## Screening crystals that contain yttrium for a chosen maximum zone-centre phonon frequency without LO shift

Task: find which of 13 crystals that contain yttrium had a maximum zone-centre phonon frequency without LO shift of 673.13 cm⁻¹, within 9.00 cm⁻¹. The maximum zone-centre phonon frequency without LO shift was calculated with MACE-MPA-0 in MACE 0.3.16, one candidate at a time. The mean atomic mass of each candidate was already known:

| candidate | structure | mean atomic mass (u) |
|---|---|---|
| Y2SiGeO7 | Pm | 35.50 |
| YSc4N5 | R-3m | 33.88 |
| Y4BiAsO4 | C2/m | 70.35 |
| Y2GaInO6 | R3 | 45.83 |
| LuYAl2O6 | R3 | 41.38 |
| YGaIn2N4 | I4/mmm | 55.54 |
| YGa2N3 | P-3m1 | 45.06 |
| YNbO4 | P2/c | 40.97 |
| LaLuY2O6 | Cm | 58.77 |
| YGa2N3 | Immm | 45.06 |
| YFeO3 | R-3c | 38.55 |
| YNi3 | Cu3Au type | 66.25 |
| YTiAl2O6 | R3 | 28.67 |

The next candidate was chosen using earlier results for crystals that contain yttrium, in which a higher mean atomic mass mostly came with a lower maximum zone-centre phonon frequency without LO shift.

Run 1 was on YGaIn2N4. The maximum zone-centre phonon frequency without LO shift came to 523.17 cm⁻¹.

Since the value was too low, the next candidate needed a lower mean atomic mass. YGa2N3 (P-3m1), at 45.06 u, was run and gave 550.80 cm⁻¹.

Result too low. Moved to a lower mean atomic mass with YSc4N5 (33.88 u): 628.27 cm⁻¹.

To bring the value up toward the target, a lower mean atomic mass was tried: YTiAl2O6, at 28.67 u, which gave 685.67 cm⁻¹.

The search ended without a match. The results so far and the rule guiding the search indicated that the wanted crystal should have a mean atomic mass between 28.67 u and 33.88 u, but none of the untried candidates fell in that range. The closest result was that of YTiAl2O6, at 685.67 cm⁻¹.